The task is to find the biaxial strain in the (0001) plane at which the volume per atom of InSe (P6_3/mmc) reaches 30.315 Å³, within 0.080 Å³. Calculations with rev-vdW-DF2 in VASP answer it. Only -2, -1, 0, +1 and +2 % can be used. Other settings are not available for runs.

First run: at 0 %, the value is 30.078 Å³. The value so far is too low. It is known that stretching a crystal usually gives it more volume. The next setting is therefore +1 %. It gives 30.472 Å³. The search ends without a match. The results for 0 % and +1 % bracket 30.315 Å³. No setting lies between them. Neither is close enough. The best is +1 %, which gives 30.472 Å³. A line through both results crosses the target near +0.6 %.